The aim is to find the share of S replaced by Se at which the density of SrS (rock salt) comes to 4.448 g/cm³, within 0.040 g/cm³, using PBE calculations in VASP. Calculations can be carried out only at the following settings: 0, 25, 50, 75 and 100 %.

At 75 %, the first run gives 4.224 g/cm³. This is too low, and one run does not show which way to go, so a second run is made at 25 %. It gives 3.798 g/cm³.

A run on the other side, at 100 %, follows because the last step led away from the target. It gives 4.423 g/cm³. The search is complete, since this value is within the tolerance.